**How the biaxial strain in the (0001) plane sets the volume per atom of MoS2 (P6_3/mmc)**

Here we want to know what biaxial strain in the (0001) plane brings the volume per atom of MoS2 (P6_3/mmc) to 18.065 Å³, within a tolerance of 0.040 Å³. Each step is a calculation with r2SCAN+rVV10 using VASP 6.6.1. You cannot pick any value you like here. Runs are possible at -3, -2, -1 and 0 %, and at no other settings.

As a first run, we take -2 %. This gives 17.484 Å³. So far the value is too low. Since stretching a crystal usually gives it more volume, the next setting should lie on the side this points to, so we try -1 %. It gives 17.765 Å³. Next, we draw a straight line through the last two points. It meets the target near +0.1 %, so we run at 0 %, the closest setting, and get 18.046 Å³. Here the result matches the target of 18.065 Å³ within the tolerance, and the search ends.